The question is at which strain along [0001] under uniaxial stress the density of AlCuO2 (R-3m) reaches 5.096 g/cm³, within 0.006 g/cm³. I answered it with PET-MAD-S 1.6 calculations in UPET 0.3.1. The choice is limited to -2, -1, 0, +1 and +2 %, so any answer has to be one of those.

The run at 0 % is the starting point, and it yields 5.129 g/cm³.

At this point the result is too high. The physics helps here: stretching a crystal usually lowers its density. So +1 % is the sensible next step, and it returns 5.099 g/cm³. That meets the target within the tolerance, and the search ends here.